I searched for the pressure at which the calculated volume per atom of ZnSiN2 (P-6m2) equals 11.49 Å³ within 0.03 Å³. All runs used PBE+D3(BJ) in VASP 6.6.1. I could run the calculations only at the following settings: 0, 1.5, 3 and 6 GPa.

A first run at 0 GPa resulted in 11.55 Å³.

It is known that pressure lowers the volume per atom. Because the current value was too high, this pointed to 1.5 GPa as the next setting, and the run there gave 11.38 Å³. This search found no suitable setting. For the neighbouring settings 0 GPa and 1.5 GPa, the results lie on either side of 11.49 Å³, each outside the tolerance. I take 0 GPa, at 11.55 Å³, as the closest, and linear interpolation suggests about 0.5 GPa.